This search looks for the pressure giving Na2Au2TeSe (P4mm) a density of 7.97 g/cm³, with a tolerance of 0.01 g/cm³. Each run is a PBEsol calculation in the unnamed plane-wave code. We can run at 0, 0.5, 1 and 1.5 GPa and at no other settings.

Starting at 0 GPa, the result is 7.86 g/cm³.

Current result too low. Physically, pressure raises the density. That points towards 1 GPa, which returns 8.06 g/cm³.

A straight line through the last two runs reaches the target at about 0.55 GPa. The nearest setting available is 0.5 GPa, which gives 7.96 g/cm³.

That is within the tolerance of the target, so the search stops here after three runs.